Using PBE in GPAW, runs on Pt2Ge (P-62m) are made at several values of share of Pt replaced by Pd until the density comes to 16.098 g/cm³, within 0.300 g/cm³. No settings other than 0, 33.3, 66.7, 83.3 and 100 % could be computed in this series.

Starting at 83.3 %, the calculation yielded 11.233 g/cm³. As the value is too low and the direction is not yet known, a second point was calculated at 100 %. The result was 10.252 g/cm³.

According to a linear estimate based on the last two runs, the target lies at about 0 %. The nearest possible setting is 0 %, and it gave 16.189 g/cm³. The target is thus met within the tolerance, and the search concludes.

All runs mentioned so far are summarised below, in the order they were made.

\begin{tabular}{lr}
\hline
share replaced (\%) & density (g/cm³) \\
\hline
83.3 & 11.233 \\
100 & 10.252 \\
0 & 16.189 \\
\hline
\end{tabular}